To find the share of Y replaced by Pb at which YS (rock salt) has a lattice parameter a of 5.831 Å (within 0.020 Å), I ran PBEsol calculations in SIESTA 5.4.2. The set of possible settings is fixed: 0, 25, 50, 75 and 100 %.

The first run, at 100 %, gives 5.936 Å. The opening run was at the limit of the settings and gave too high a value. All other settings are therefore on the same side, and 50 % came next. It returned 5.717 Å. The straight line through the two most recent points crosses the target at about 76 %. Running at 75 %, the nearest option, gives 5.843 Å. The value is acceptably close to 5.831 Å, so no further runs are needed.